Among 12 crystals of space group C2/m, one with a formation energy of −0.6194 eV/atom, within 0.1000 eV/atom, is sought. Each candidate gets its own PBE calculation in SIESTA.

Each candidate is listed with its mean atomic mass, which is already known.

| candidate | mean atomic mass (u) |
|---|---|
| Zr2Nb2ReW | 123.05 |
| Mg2Cd3O5 | 46.58 |
| YGaO3 | 41.33 |
| Co2IrRu | 102.79 |
| InAuS2 | 93.98 |
| Cr3Se4 | 67.41 |
| Li2YScS4 | 34.50 |
| Zr2Ta2ReW | 152.40 |
| Hg6SeS5 | 120.23 |
| Ni5Te8 | 101.10 |
| ZrHf2GeO8 | 54.07 |
| Zr2V2ReW | 109.06 |

For crystals of space group C2/m, earlier calculations found a higher formation energy mostly where the mean atomic mass is higher. The next candidate is picked on that basis.

Starting with Zr2Nb2ReW: −0.1763 eV/atom.

The value lies above the target. A lower mean atomic mass is called for, and Zr2V2ReW, at 109.06 u, gives −0.2455 eV/atom.

Since the value is too high, InAuS2 is tried next for its lower mean atomic mass of 93.98 u. It gives −0.2065 eV/atom.

Contrary to the rule of thumb, InAuS2 moved away from the target, so the mean atomic mass is not all that matters. The search continues. Since the value is too high, Cr3Se4 is tried next for its lower mean atomic mass of 67.41 u. It gives −0.5509 eV/atom.

That matches the target of −0.6194 eV/atom within the tolerance. Search done after four runs.